# Tuning the basal-plane lattice thermal conductivity at 300 K of ScAlN2 (P-4m2) through the pressure

For ScAlN2 (P-4m2), the goal is a basal-plane lattice thermal conductivity at 300 K of 98.8 W/(m K) within 0.2 W/(m K), and PBEsol calculations in Quantum ESPRESSO 7.5 are used to find the pressure that achieves it. Because the runs could be performed only at 0, 1.5, 3 and 4.5 GPa, the search for the wanted value is restricted to these settings.

The search opens with a run at 0 GPa, which gives 95.4 W/(m K). With the first run at a limit of the range and its value too low, the search could move in one direction only. It turned next to 3 GPa, and the result was 98.8 W/(m K). The value is therefore acceptable, and the search concludes after two runs in total.